Among 11 crystals of space group P6_3mc, we look for one whose minimum optical phonon frequency comes to 64 cm⁻¹ within 2 cm⁻¹, calculating the minimum optical phonon frequency with PET-MAD-S 1.6+D3(BJ) in UPET 0.3.1 for one candidate after another. Earlier calculations provide the volume per atom for every candidate, as collected below.

| candidate | volume per atom (Å³) |
|---|---|
| GaInSe2 | 26.875 |
| LaTeCl | 33.349 |
| WSeS | 19.240 |
| CaAlSbO | 20.950 |
| HfSiC2 | 12.982 |
| MoPBr | 19.350 |
| In2SeS | 27.842 |
| CaAlPO | 17.222 |
| Al2SeS | 23.296 |
| BiTeBr | 34.709 |
| BiTeF | 27.065 |

Earlier results for crystals of space group P6_3mc show that those with a larger volume per atom mostly have a lower minimum optical phonon frequency. This guides the choice among the candidates. We begin with WSeS, for which the calculation gives 25 cm⁻¹. As the last result is too low, we move to HfSiC2, whose volume per atom is smaller at 12.982 Å³, and obtain 63 cm⁻¹. With this value inside the tolerance, the crystal in question has been found.